**Finding the biaxial strain in the (0001) plane that gives Al2BiP (R-3m) the wanted Fermi velocity**

At which biaxial strain in the (0001) plane does the Fermi velocity of Al2BiP (R-3m) reach 9.55 ×10⁵ m/s, within 0.09 ×10⁵ m/s? I answer this question with PBEsol calculations in the unnamed plane-wave code. For this question, I am limited to -2.4, -1.2, 0, +1.2 and +2.4 %.

The first run, at 0 %, gives 9.90 ×10⁵ m/s. The value so far is too high, but I do not yet know which way to go. A second run at +1.2 % gives 9.60 ×10⁵ m/s. With this I have reached 9.55 ×10⁵ m/s within the tolerance, after two runs in all.